Which of 12 films that contain phosphorus has an ionisation energy of 5.823 eV, within 0.060 eV? We calculate the ionisation energy with PBE0@PBE in GPAW 26.7.0, one candidate after another. We use crystal structures that were relaxed beforehand with r2SCAN.

Earlier calculations give the band gap of each candidate, as the following table lists.

```
candidate       crystal structure    film  band gap (eV)
Al2InP3(11-20)               P3m1   6.0 Å            2.0
BPS4(100)                     I-4  10.6 Å            3.9
Mg3P2(111)                  Pn-3m   3.5 Å            2.8
CaCd2P2(11-20)              P-3m1   8.6 Å            2.0
Al2SbP(11-20)                 R3m   4.1 Å            3.2
GaInP2(11-20)                 R3m   8.0 Å            2.7
P3N5(100)                    Imm2   5.2 Å            3.9
Al2BAsP2(100)                Imm2   9.2 Å            2.3
In2AsP(11-20)                P3m1   8.4 Å            2.5
Mg4PBr5(10-10)              P-62m  20.4 Å            3.8
AlIn2AsP2(010)                 Cm   6.2 Å            2.0
Sr3P4(010)                   Fdd2  12.9 Å            2.2
```

The choice follows a trend from earlier results for films that contain phosphorus: where the band gap is larger, the ionisation energy is mostly higher as well.

For the first candidate, P3N5(100), the calculation yields 7.973 eV. The result is too high. A smaller band gap points to Sr3P4(010), with 2.2 eV, and the calculation gives 3.958 eV. To bring the result up, we take a crystal with a larger band gap, namely Mg4PBr5(10-10) at 3.8 eV. Its result is 6.492 eV. From a linear estimate through the last two results, the target lies at a band gap of about 3.4 eV. The closest remaining crystal, Al2SbP(11-20) (3.2 eV), gives 6.305 eV. To bring the result down, we take a crystal with a smaller band gap, namely Mg3P2(111) at 2.8 eV. Its result is 5.133 eV. After five runs, the search ends without a match. The results so far and the rule that guides the search place the wanted crystal at a band gap between 2.8 eV and 3.2 eV, yet none of the untried candidates falls in this range. The closest result is that of Al2SbP(11-20), at 6.305 eV.